This search looks for the biaxial strain in the (111) plane that gives InP (zinc blende) a mean nearest-neighbour distance of 2.5504 Å, within 0.0007 Å. Each run is a calculation with PBEsol in Quantum ESPRESSO. Runs were possible at a fixed set of values, namely -0.75, 0, +0.75 and +1.5 %.

At -0.75 %, the first calculation yields 2.5359 Å.

A known effect guides the next step: stretching a crystal usually moves its atoms apart. The value so far is too low. So the search moves to 0 %. That run gives 2.5467 Å.

The change went the right way without arriving. So the next run moves on to +0.75 %. It returns 2.5487 Å.

Drawing a straight line through the last two results points to about +1.39 %. The closest setting we can use is +1.5 %. It gives 2.5504 Å.

This meets the target closely enough, and the search ends.